To determine the pressure that gives GaInO3 (C2/m) a minimum direct gap of 1.90 eV (within 0.02 eV), I performed calculations with PBE in VASP 6.6.1. The available data are limited to the settings 0, 2.5, 5 and 10 GPa.

A first calculation at 0 GPa yields 1.46 eV.

I began at one end of the range of settings, and the result there was too low. All remaining candidates lie on the opposite side, so the second run uses 5 GPa. It gives 1.70 eV.

From the last two runs, a linear estimate puts the target at roughly 9.2 GPa. At 10 GPa, the nearest available setting, the result is 1.90 eV.

The result falls within the tolerance, and three runs were enough to reach it.